# Screening films with (100) faces by ionisation energy

I look for an ionisation energy of 8.314 eV, within 0.100 eV, among 12 films with (100) faces. Each candidate is calculated separately with PBE in Quantum ESPRESSO. The structures were relaxed beforehand with PBEsol. Each candidate's band gap, taken from earlier calculations, is shown below.

| candidate | crystal structure | film | band gap (eV) |
|---|---|---|---|
| NbCoO4(100) | C2/m | 11.5 Å | 0.2 |
| Ta2O5(100) | Pmmn | 9.6 Å | 2.4 |
| ZnGeN2(100) | Pna2_1 | 8.2 Å | 1.2 |
| HfWO4(100) | P2_1 | 9.8 Å | 0.4 |
| Pb3TeSeS(100) | I4mm | 8.7 Å | 0.7 |
| NbGaO4(100) | I-4m2 | 7.6 Å | 3.0 |
| AlPO4(100) | I-4 | 10.1 Å | 4.0 |
| Zr2SO3(100) | – | 10 Å, S at the surface | 1.4 |
| Si2Ge2SbN3O2(100) | – | 10 Å, Sb at the surface | 1.1 |
| Bi2SO2(100) | I4/mmm | 7.6 Å | 1.7 |
| HfO2(100) | P4_2/nmc | 8.9 Å | 3.2 |
| Ga3InO6(100) | – | 12 Å, In at the surface | 2.2 |

I rely on a trend seen in earlier results for films with (100) faces: a larger band gap usually means a higher ionisation energy.

1. First candidate: HfO2(100). Result: 4.995 eV.
2. That is below the target. Next is AlPO4(100), with a larger band gap of 4.0 eV. Result: 8.352 eV.

This is the crystal I was looking for.